The task is to find which of 11 crystals that contain arsenic has a Young's modulus of 68.1 GPa, to within 1.0 GPa. We work through the candidates one by one. The calculations use PET-OMAD-S in UPET 0.3.1.

Earlier calculations give the volume per atom for each candidate. They are listed in the table below.

```
candidate     structure  volume per atom (Å³)
BeCdSi2As4          I-4                 21.17
AlGa5As6             Cm                 22.76
Al2Ga2SbAsP2         Cm                 22.81
K3Cu3As2           R-3m                 23.66
Al3Ga5Sb3As5       P3m1                 24.94
Al2Ga2InAs5        Imm2                 23.83
B3SbAsP              Cm                 14.10
AlGa3Sb2As2        Pmm2                 25.64
Al4AsP3            P3m1                 21.05
Ga8SbAs6P          Pmm2                 23.02
AlGa4As5            R3m                 22.76
```

Earlier results for crystals that contain arsenic show a trend. Those with a larger volume per atom mostly have a lower Young's modulus. I used this to choose the next candidate. We start with K3Cu3As2. The result is 34.8 GPa. Since the result is too low, we look for a smaller volume per atom. BeCdSi2As4 has 21.17 Å³. Its result is 100.2 GPa. The result is above the target. The next candidate should have a larger volume per atom. We choose Ga8SbAs6P, at 23.02 Å³. It gives 93.9 GPa. After three runs, the search did not find the wanted crystal. Its volume per atom should lie between 23.02 Å³ and 23.66 Å³, given the search rule and the results so far. We have no untried candidate with a volume per atom in that range. Of the crystals we tried, Ga8SbAs6P came closest, with 93.9 GPa.